The aim is to find, among 15 crystals that contain hafnium, a crystal whose density of states near the Fermi level is 0.58 states/eV per atom to within 0.02 states/eV per atom. Candidates are calculated one after another using PBE in GPAW. Earlier calculations provide the mean nearest-neighbour distance for every candidate, as given in the following table.

<table>
<tr><th>candidate</th><th>mean nearest-neighbour distance (Å)</th></tr>
<tr><td>Hf2TiC2N (I4mm)</td><td>2.2312</td></tr>
<tr><td>HfTi2TaSi4 (Pmmm)</td><td>2.6294</td></tr>
<tr><td>Hf4InAg (C2/m)</td><td>3.0156</td></tr>
<tr><td>Hf2CN (R-3m)</td><td>2.2973</td></tr>
<tr><td>HfIr3 (Cu3Au type)</td><td>2.8034</td></tr>
<tr><td>ZrHf2MoC4 (C2/m)</td><td>2.2637</td></tr>
<tr><td>ZrHfNbN3 (P3m1)</td><td>2.2403</td></tr>
<tr><td>HfTiW4 (F-43m)</td><td>2.8208</td></tr>
<tr><td>Hf2Ti3B2C3 (Cm)</td><td>2.2073</td></tr>
<tr><td>HfS (rock salt)</td><td>2.5845</td></tr>
<tr><td>ScHf (Cmmm)</td><td>3.1048</td></tr>
<tr><td>HfNbCN (P3m1)</td><td>2.2385</td></tr>
<tr><td>ZrHf2TiN4 (Cm)</td><td>2.2234</td></tr>
<tr><td>Hf2Zn (I4/mmm)</td><td>2.9167</td></tr>
<tr><td>HfTaSiGe (Pmn2_1)</td><td>2.6564</td></tr>
</table>

Earlier results for crystals that contain hafnium show that those with a larger mean nearest-neighbour distance mostly also have a higher density of states near the Fermi level. This relation guides the choice of the next candidate.

1. Hf2Zn is calculated first. Its density of states near the Fermi level is 0.73 states/eV per atom.
2. Being too high, the last result points to a smaller mean nearest-neighbour distance. HfIr3, with 2.8034 Å, is calculated next and gives 0.72 states/eV per atom.
3. The last value being too high, HfTi2TaSi4 follows, with a smaller mean nearest-neighbour distance of 2.6294 Å. It returns 0.58 states/eV per atom.

Since the value is sufficiently close to the target of 0.58 states/eV per atom, this is the crystal that was being looked for. The search required three runs.